Finding the pressure that gives SiC (R3m) a chosen lattice parameter c

Using LDA in VASP, we look for the pressure that brings the lattice parameter c of SiC (R3m) to 59.94 Å, within 0.03 Å. We treat the settings as a discrete list: 0, 1.5, 3 and 6 GPa. A run at any value outside this list is not possible.

We start with 0 GPa and obtain 60.18 Å. So far the result is too high. We know that pressure usually shortens the lattice parameters. This points us to 1.5 GPa, and the run there gives 60.05 Å. The last two runs, joined by a straight line, put the target at about 2.8 GPa. We take 3 GPa as the nearest setting and find 59.92 Å. With this value inside the tolerance, the search is complete after three runs.